In this example we search 10 crystals with the rock-salt structure for a minimum direct gap of 4.3 eV, allowing 0.2 eV, and we calculate the minimum direct gap of one candidate at a time with LDA (VWN) in FLEUR. Before these calculations were made, the crystal structures had been relaxed with a different method, PBEsol. The mean atomic mass of each candidate is known beforehand and is listed below.

```
candidate  mean atomic mass (u)
PbTe                     167.40
NaF                       20.99
PbS                      119.63
RbH                       43.24
CsH                       66.96
NaCl                      29.22
RbF                       52.23
GaN                       41.87
RbBr                      82.69
NaH                       12.00
```

Our choice is guided by earlier results for crystals with the rock-salt structure, in which a higher mean atomic mass mostly went along with a smaller minimum direct gap.

The search opens with GaN, whose calculated minimum direct gap is 2.8 eV.

To raise the result, a candidate with a lower mean atomic mass is selected: NaH (12.00 u), giving 4.4 eV.

This crystal thus meets the target of 4.3 eV within the tolerance, and the search is complete after two runs.